The biaxial strain in the (0001) plane at which the mean nearest-neighbour distance of ZnHgSeS (R3m) reaches 2.5043 Å, within 0.0010 Å, was sought by calculations at the PBE level with GPAW 26.7.0. Calculations can be performed only at the following settings: 0, +1, +2 and +3 %.

The search was started at +2 %. The result was 2.5010 Å. So far the result is too low. It is known that stretching a crystal usually moves its atoms apart. Accordingly, +3 % is chosen as the next setting, and 2.5068 Å is obtained. Between +2 % and +3 %, which are neighbours among the available settings, the target of 2.5043 Å is passed, but neither of their results falls within the tolerance. The result closest to the target is that of +3 %, with 2.5068 Å. By a straight line between the two results, the target would be reached at about +2.6 %.